**The bulk modulus of crystals of two elements and the search for a target value**

We look among 10 crystals of two elements for a bulk modulus of 68.5 GPa within 6.0 GPa, calculating one candidate after another with LDA in the unnamed plane-wave code. From earlier calculations, the candidates have the following volumes per atom.

\begin{tabular}{lrr}
\hline
candidate & structure & volume per atom (Å³) \\
\hline
YSe & rock salt & 22.5 \\
SiO2 & P4\_12\_12 & 14.1 \\
SiO2 & Fd-3m & 16.7 \\
Ti3Al & P-6m2 & 16.1 \\
LaTe & rock salt & 31.9 \\
YAu & CsCl type & 21.7 \\
TiCo & CsCl type & 12.2 \\
GaSb & Immm & 22.1 \\
NbN & rock salt & 10.3 \\
MgO & P6\_3/mmc & 10.7 \\
\hline
\end{tabular}

The choice is guided by earlier results for crystals of two elements: a larger volume per atom mostly means a lower bulk modulus.

1. YSe comes first and yields 93.4 GPa.
2. The result is too high. LaTe, with the larger volume per atom of 31.9 Å³, follows and gives 65.7 GPa.

So this crystal is the one sought.